We search 11 crystals that contain arsenic for one with an estimated Vickers hardness of 3.21 GPa within 0.10 GPa, calculating estimated Vickers hardness with MACE-MPA-0 in MACE for one candidate at a time.

For each candidate, the volume per atom is available from earlier calculations and is given in the table below.

| candidate | structure | volume per atom (Å³) |
|---|---|---|
| Al3GaInAs2P3 | Pm | 22.883 |
| Ga5As2P2N | R3m | 20.057 |
| Al2SbAs | P3m1 | 26.375 |
| AlGa4As4P | Imm2 | 22.994 |
| Al4GaAs5 | Cm | 23.443 |
| Al5As4P | Imm2 | 22.803 |
| AlGaIn2Sb3As | Amm2 | 31.438 |
| Ga4In4As5P3 | P3m1 | 25.675 |
| Ga3InSbAs2P | Pm | 25.988 |
| Ga5As4P | I-4m2 | 23.058 |
| AlIn5SbAs5 | Pm | 29.626 |

Among crystals that contain arsenic, previous calculations indicate that those with a larger volume per atom mostly have a lower estimated Vickers hardness, which is used to select the next candidate.

The search starts with Al5As4P: 5.62 GPa. Since the result is too high, the next candidate has a larger volume per atom. AlGaIn2Sb3As, with 31.438 Å³, gives 3.18 GPa. This crystal is therefore identified as the one sought, and no further candidates are examined.